# Matching a wanted electronic permittivity within crystals that contain gallium

r2SCAN+D3(BJ) calculations in the unnamed plane-wave code, one candidate at a time, are used to find which of 9 crystals that contain gallium has an electronic permittivity of 4.721 to within 0.200. The table lists the minimum direct gap of each candidate, taken from earlier calculations.

\begin{tabular}{lrr}
\hline
candidate & structure & minimum direct gap (eV) \\
\hline
Al3Ga2InN6 & P31m & 2.676 \\
GaN & wurtzite & 2.412 \\
LaGaO3 & R-3c & 4.700 \\
AlGa4InP6 & R3 & 1.739 \\
GaPSe2S2 & C2 & 2.315 \\
AgGaS2 & I-42d & 1.621 \\
YScGaN3 & P3m1 & 2.185 \\
GaP & zinc blende & 2.480 \\
GaCuO2 & P6\_3/mmc & 2.250 \\
\hline
\end{tabular}

The choice of candidates follows a trend seen earlier for crystals that contain gallium. Those with a larger minimum direct gap mostly have a lower electronic permittivity. The first candidate is GaCuO2. Its electronic permittivity comes out as 5.491. To bring the value down, Al3Ga2InN6 is chosen for its larger minimum direct gap (2.676 eV). Result: 4.968. The result is too high. Moving to a larger minimum direct gap, LaGaO3 at 4.700 eV gives 4.641. This crystal is the one that was looked for, and the search ends.